We look for a minimum direct gap of 0.8 eV, within 0.1 eV, among 9 crystals of space group Pmm2. Each candidate is calculated separately. The method is MS2, the program GPAW. The crystal structures were relaxed beforehand with PBE. For each candidate we already know the mean atomic mass:

```
candidate   mean atomic mass (u)
GaCuSeS                     61.1
AlIn3SbP3                   73.3
GaInAsP                     72.6
Al3InAs2P2                  50.9
WMoO6                       47.0
Al3BAs2P2                   37.9
AlIn3SbAs3                  89.7
Al3GaAs2P2                  45.3
ZnCdSeS                     72.2
```

For crystals of space group Pmm2, earlier results link mean atomic mass and minimum direct gap. Where the mean atomic mass is higher, the minimum direct gap is mostly smaller. This helps us pick candidates. First we calculate Al3BAs2P2. Its minimum direct gap is 1.2 eV. This is too high. So we pick a crystal with a higher mean atomic mass: Al3InAs2P2, with 50.9 u. It gives 1.7 eV. The rule of thumb did not work for Al3InAs2P2. Its result lies further from the target. The mean atomic mass is only part of the story. We go on. To bring the value down, the next candidate has a higher mean atomic mass: AlIn3SbP3 (73.3 u). It returns 0.8 eV. So this is the crystal we were looking for.